**Searching crystals that contain boron for a set density**

Which of 8 crystals that contain boron had a density of 2.73 g/cm³, within 0.10 g/cm³? We calculated one candidate after another with BLYP+D3(BJ) in VASP.

For guidance, the mean atomic mass was already available for every candidate, as listed.

```
candidate,mean atomic mass (u)
BN (R3m),12.4
BAs (zinc blende),42.9
YbRu3B2 (P6/mmm),83.0
BN (P6_3/mmc),12.4
TiB2 (P6/mmm),23.2
BP (zinc blende),20.9
BPO4 (I-4),17.6
ZrB (rock salt),51.0
```

The choice was guided by earlier results for crystals that contain boron: a higher mean atomic mass mostly went with a higher density.

1. The density of BAs, the first candidate, was 5.21 g/cm³.
2. The result was above the target, so BP came next, at a lower mean atomic mass of 20.9 u. It gave 3.04 g/cm³.
3. The linear estimate pointed to a mean atomic mass of about 17.8 u. Among the remaining candidates, BPO4 was nearest with 17.6 u, and it gave 2.79 g/cm³.

It met the target of 2.73 g/cm³, so no further crystals were examined.